**Matching a desired mean nearest-neighbour distance within crystals that contain titanium**

A mean nearest-neighbour distance of 2.7809 Å, within 0.0300 Å, was sought among 10 crystals that contain titanium by calculating one candidate at a time with PBEsol in Quantum ESPRESSO 7.5.

The candidates are listed below together with their known mean atomic mass.

| candidate | structure | mean atomic mass (u) |
|---|---|---|
| Ti3TaC4 | R-3m | 47 |
| Sr2TiTaO6 | Fm-3m | 50 |
| TiNiSn | half-Heusler | 75 |
| Sr2Ti2P2OF2 | I4/mmm | 43 |
| TiTa | P4/nmm | 114 |
| HfTiSiSnO8 | I-4m2 | 42 |
| Ba3TiAl2O8 | Cm | 46 |
| TiN | zinc blende | 31 |
| Ti2NiMo | Heusler | 63 |
| TiS2 | Fd-3m | 37 |

For crystals that contain titanium, earlier results indicate that the mean nearest-neighbour distance is mostly larger where the mean atomic mass is higher. This was taken into account when the candidates were chosen. First, TiN was calculated, yielding a mean nearest-neighbour distance of 1.9704 Å. This result is too low, so a candidate with a higher mean atomic mass was taken next: TiNiSn, with a mean atomic mass of 75 u. It gave 2.5418 Å. A crystal with a higher mean atomic mass was needed after this low value, and TiTa, at 114 u, was calculated, giving 2.7999 Å. The search was accordingly concluded, this crystal being the one that was looked for.